Among 11 films with (110) faces, the task is to identify a crystal whose density of states near the Fermi level equals 1.07 states/eV per atom within 0.03 states/eV per atom. Each candidate in turn is calculated with r2SCAN in VASP 6.6.1. The mean nearest-neighbour distance of each candidate, known from earlier calculations, is listed in the table below.

| candidate | crystal structure | film | mean nearest-neighbour distance (Å) |
|---|---|---|---|
| Ta2W2Mo3(110) | C2/m | 8.7 Å | 2.6441 |
| BeNi(110) | CsCl type | 9.1 Å | 2.2208 |
| AlPt(110) | CsCl type | 6.5 Å | 2.6011 |
| YAg(110) | CsCl type | 12.7 Å | 3.0583 |
| HfTiCN(110) | P4/mmm | 8.8 Å | 2.1345 |
| W6Mo(110) | C2/m | 8.7 Å | 2.6274 |
| MgTaN2(110) | P4/mmm | 10.9 Å | 2.1118 |
| Cs2WCl6(110) | Fm-3m | 14.3 Å | 2.6468 |
| Ra(110) | bcc | 17.9 Å | 4.5141 |
| CuPt2W(110) | P4/mmm | 5.9 Å | 2.6589 |
| Zr2AsN(110) | P4/mmm | 5.0 Å | 2.3048 |

Among films with (110) faces, earlier results show that those with a larger mean nearest-neighbour distance mostly also have a higher density of states near the Fermi level. This trend guided the choice of candidates. For Zr2AsN(110), the first candidate, the density of states near the Fermi level is 0.46 states/eV per atom. Since the result lies below the target, the next candidate should have a larger mean nearest-neighbour distance. This is YAg(110), with 3.0583 Å, and its calculation gives 0.72 states/eV per atom. With the result too low, Ra(110) is chosen next for its larger mean nearest-neighbour distance of 4.5141 Å. It gives 1.07 states/eV per atom. Since this lies within the tolerance, the crystal in question is the one sought, and the search stops after three runs.